Which of these 9 sheets that contain tin has a minimum direct gap of 3.77 eV, within 0.10 eV? I answered this with PBE+D3(BJ) calculations in VASP, one candidate after another. From earlier calculations I already have the mean nearest-neighbour distance for every candidate, listed below.

| candidate | form | mean nearest-neighbour distance (Å) |
|---|---|---|
| ZrSn2S6 | 2 layers | 2.57 |
| TiSn4S10 | 2 layers | 2.53 |
| ZnSnSe2 | turned 180°, Se over Se | 2.56 |
| GeSn3Se4S4 | single layer | 2.56 |
| Sn2Se3S | 3 layers | 2.66 |
| CdSn3O4 | single layer | 2.19 |
| TiSnF8 | 2 layers | 1.89 |
| ZnSnO2 | single layer | 2.07 |
| SnSe2 | turned 180°, Se over Se | 2.73 |

In earlier results for sheets that contain tin, the mean nearest-neighbour distance and the minimum direct gap mostly move in opposite directions, with a larger mean nearest-neighbour distance usually meaning a smaller minimum direct gap. This guides my choice.

The first run, on ZnSnO2, gives 3.29 eV. The result is too low. Next is TiSnF8, whose mean nearest-neighbour distance is smaller at 1.89 Å, and it gives 3.71 eV. This is the crystal I was looking for.